# GaCuO2 (P6_3/mmc): biaxial strain in the (0001) plane required for a target minimum direct gap

For GaCuO2 (P6_3/mmc), the biaxial strain in the (0001) plane giving a minimum direct gap of 3.43 eV within 0.01 eV is located with HSE06+D3(BJ)-ATM calculations in the unnamed plane-wave code. All crystal structures were relaxed beforehand with PBE. Runs exist for -1, 0, +1 and +2 % and for no other setting.

At 0 %, the first run yields 3.49 eV.

Too high, but with one run the direction is unknown. A second run at +2 % gives 3.35 eV.

A linear estimate from the last two runs puts the target at about +0.9 %. The nearest setting available is +1 %, which gives 3.42 eV.

This lies within tolerance, so the search stops after three runs.

For reference, the complete sequence of runs is tabulated below.

```
strain (%)	minimum direct gap (eV)
0	3.49
2	3.35
1	3.42
```